The task: find the strain along [010] under uniaxial stress at which Si5GeN8 (Pm) has a transverse strain of −0.51 %, give or take 0.07 %. Each trial is a GFN1-xTB calculation run in tblite 0.8.0. The available settings are limited to -3, -1.5, +1.5 and +3 %.

Our first try is at −3 %, and it comes out at 0.71 %. With the result too high, we use a piece of physics: a crystal that is stretched in one direction usually shrinks across it. That puts the next setting at −1.5 %, and the calculation gives 0.35 %. The last two runs define a straight line that meets the target at around +2.1 %. At +1.5 %, the closest setting, we get −0.35 %. The last step went the right way but not far enough, so we go further to +3 %. This gives −0.69 %. Neither +1.5 % nor +3 % gives a result within the tolerance, although the target of −0.51 % lies between them and they are neighbouring settings. The nearer one is +1.5 %, at −0.35 %. If we join the two results with a straight line, the target is reached at about +2.2 %.